The aim here is to find the biaxial strain in the (001) plane at which the density of Fe2CoPd (P4/mmm) reaches 9.52 g/cm³, within 0.01 g/cm³. The calculations use PBEsol in GPAW. Only the settings -1.5, -1, -0.5 and 0 % were available for the calculations.

Starting with 0 %, we get 9.42 g/cm³. The value so far is too low. Since stretching a crystal usually lowers its density, the next setting should lie on the side that corrects this, so we try -0.5 %, which gives 9.46 g/cm³. The last step went the right way but not far enough, so we go further, to -1 %. It gives 9.49 g/cm³. The straight line through the last two points meets the target at roughly -1.50 %. At -1.5 %, the closest available setting, the result is 9.52 g/cm³. With this result inside the tolerance, we can stop the search.